# Determination of the pressure that yields a prescribed band gap in CaMg2As2 (P-3m1)

At which pressure does the band gap of CaMg2As2 (P-3m1) come to 1.036 eV, within 0.005 eV? This is determined below with PBEsol in VASP. The settings considered here are restricted to 0, 1, 2, 3 and 4 GPa.

The search is begun at 0 GPa, where 1.142 eV is found. The first calculation used the setting at one end of the range and gave a value above the target. The search was accordingly restricted to the remaining side, where 1 GPa yielded 1.115 eV. A straight line through the last two runs reaches the target at about 3.9 GPa. The nearest available setting, 4 GPa, gives 1.037 eV. The target is thus reached within the tolerance, and the search was completed after three runs.